For 10 crystals with the spinel structure, the question is which one has a band gap of 3.414 eV within 0.080 eV. Runs use HSE06 with the unnamed plane-wave code, one crystal at a time. Before these calculations, all structures had been relaxed with PBE.

For every candidate the mean atomic mass is available beforehand:

| candidate | mean atomic mass (u) |
|---|---|
| Cd2SnO4 | 58.2 |
| Zn2SnO4 | 44.8 |
| ZnCr2S4 | 42.5 |
| ZnAl2S4 | 35.4 |
| MgAl2S4 | 29.5 |
| Al2CdS4 | 42.1 |
| CdRh2O4 | 54.6 |
| AlPt2O4 | 68.7 |
| MgIn2S4 | 54.6 |
| MgRh2O4 | 42.0 |

Within crystals with the spinel structure, earlier data link a higher mean atomic mass with a smaller band gap in most cases. This guides the choice, and the rule is not applied beyond crystals with the spinel structure. A first calculation for MgRh2O4 yields 3.149 eV. Too low: the search moves to a lower mean atomic mass, choosing ZnAl2S4 (35.4 u). The result is 3.446 eV. This crystal is the one that was looked for. No further candidates are checked.